The task is to find the biaxial strain in the (0001) plane at which KAlSiO4 (P6_3) has a volume per atom of 14.649 Å³, within 0.050 Å³. I use PBE calculations in SIESTA 5.4.2 for it. Keep in mind that the setup allows -2, -1, 0, +1 and +2 % and nothing else.

The first run, at 0 %, gives 14.919 Å³.

At this point the result is too high, and stretching a crystal usually gives it more volume. That points to −2 %, and the run there gives 14.423 Å³.

From the last two runs, a linear estimate gives about −1.1 %. The nearest available setting is −1 %, and there I get 14.669 Å³.

That is within the tolerance, and the search stops here.